Target: a density of 4.423 g/cm³, within 0.300 g/cm³, among 12 crystals that contain lithium. Candidates are computed in turn with PBEsol in GPAW.

Each candidate's mean atomic mass is known beforehand and listed below.

| candidate | structure | mean atomic mass (u) |
|---|---|---|
| NaLi5ZnGa2 | Cm | 29 |
| Li2Sc2Te3Se | R3m | 71 |
| NaLiCl2 | Amm2 | 25 |
| LiAlAgAu | F-43m | 85 |
| LiZnSb | P4/nmm | 65 |
| BaLi2Se2 | I4/mmm | 62 |
| Li2Ag2TeSe | P4mm | 73 |
| KLiAg6Se4 | Cm | 84 |
| Li2AlGaTeSe3 | P1 | 59 |
| LiGaAuPt | F-43m | 117 |
| LiAlTe2 | P3m1 | 72 |
| LiY2MgNi | Cmmm | 54 |

Since a higher mean atomic mass has mostly meant a higher density for crystals that contain lithium in earlier results, the next candidate is picked by its mean atomic mass.

First up is NaLiCl2, at 2.058 g/cm³.

Since the result falls short of the target, the next candidate is chosen with a higher mean atomic mass. This is LiY2MgNi, with a mean atomic mass of 54 u, and its calculation yields 3.946 g/cm³.

From the last two results, a straight line points to a mean atomic mass near 61 u. BaLi2Se2 is nearest among those left, with 62 u, and gives 4.550 g/cm³.

This is the crystal that was wanted, and the search ends.